## The minimum direct gap of crystals of space group Pnnm and the selection of a candidate

Calculations with PBEsol in VASP 6.6.1 were made one candidate at a time to find which of 9 crystals of space group Pnnm had a minimum direct gap of 3.18 eV, with a tolerance of 0.20 eV. The values of the mean atomic mass, known in advance for each candidate, are collected below.

```
candidate  mean atomic mass (u)
AlHO2                        15
LiAgS2                       45
OsAs2                       113
AlH3                          8
OsSe2                       116
CaF2                         26
RuAs2                        84
SrCl2                        53
Bi2SO2                       96
```

Among crystals of space group Pnnm, a higher mean atomic mass had mostly gone with a smaller minimum direct gap in earlier results. The choice of candidates followed this trend.

A first calculation, for LiAgS2, gave a minimum direct gap of 0.81 eV. The result fell short of the target, and a candidate with a lower mean atomic mass was chosen, AlH3 at 8 u. This gave 3.17 eV. With this, the crystal in question had been found, and the search concluded.